For GaSe (P6_3mc), the strain along [11-20] under uniaxial stress is adjusted until the minimum direct gap comes to 0.71 eV, within 0.01 eV. The minimum direct gap is calculated with LDA in GPAW with local orbitals. The structures used here come from an earlier relaxation with r2SCAN+D3(BJ). Runs are available only at -0.5, 0, +0.5 and +1 %.

The search starts at -0.5 %. The result is 0.76 eV. The starting setting was the most extreme one available. Its value exceeded the target. Settings on the far side do not exist, so the search moved the other way. With 0 %, the value is 0.72 eV. The search finished after two runs. The last result is within the tolerance.